## Share of Si replaced by Ge needed for the target bulk modulus of CoSi2 (fluorite)

The task is to find the share of Si replaced by Ge giving CoSi2 (fluorite) a bulk modulus of 194.6 GPa, to within 3.0 GPa. Runs are done with PBEsol in VASP. Runs are possible only at 0, 25, 50, 75 and 100 %.

Run 1 at 100 % gives 143.0 GPa. Since the first run, at an extreme setting, came out too low, settings on only one side are left. Next: 50 %, giving 154.5 GPa. Right direction, too short a step. We continue to 25 % and get 183.4 GPa.

Still short of the target after a step in the right direction. The next run, at 0 %, gives 195.7 GPa. This is within tolerance of the target, so the search ends. Interpolated between runs, exactly 194.6 GPa corresponds to about 2.2 %.